Finding the biaxial strain in the (0001) plane that gives Al5GaP6 (P31m) a set density

PBE calculations in the unnamed plane-wave code are used to find the biaxial strain in the (0001) plane at which Al5GaP6 (P31m) has a density of 2.53 g/cm³, to within 0.01 g/cm³. Only the settings -1.6, -0.8, 0, +0.8 and +1.6 % are open for runs.

The first run, at 0 %, gives 2.59 g/cm³.
The value so far is too high. Since stretching a crystal usually lowers its density, the next setting is +0.8 %, which gives 2.56 g/cm³.
Drawing a straight line through the last two results gives about +1.60 %. +1.6 % is the nearest setting and yields 2.52 g/cm³.
That lies close enough to the target of 2.53 g/cm³, and the search stops here after three runs.